A target minimum direct gap among crystals of three elements

I searched 15 crystals of three elements for a minimum direct gap of 1.98 eV, allowing 0.20 eV either way, calculating one candidate at a time with r2SCAN in GPAW. The table below gives the known mean atomic mass of every candidate.

| candidate | structure | mean atomic mass (u) |
|---|---|---|
| SnPb3Te4 | P4/mmm | 156 |
| Mg3Zn5O8 | Pm | 33 |
| MgGeAs2 | I-42d | 62 |
| NaGeI3 | cubic perovskite | 95 |
| Zn5Te2Se3 | Imm2 | 82 |
| BaAu2O2 | I4_1/amd | 113 |
| Mg2SeS | Cm | 40 |
| RbCdF3 | cubic perovskite | 51 |
| Pb5Se4S | Immm | 138 |
| YOF | R-3m | 41 |
| CsBiF4 | R-3m | 70 |
| Li2GeN2 | I4/mmm | 23 |
| ScBiO3 | R3c | 60 |
| CsAgCl2 | P-3m1 | 78 |
| HfTi3O8 | C222 | 38 |

I chose candidates using a trend from earlier results for crystals of three elements. Within this group, a higher mean atomic mass is mostly accompanied by a smaller minimum direct gap.

1. I started with Pb5Se4S, whose minimum direct gap came out as 0.62 eV.
2. The result was below the target, so the next run was BaAu2O2, with its lower mean atomic mass of 113 u. It gave 2.01 eV.

With this result within the tolerance, the search is over after two runs, and this is the crystal I was after.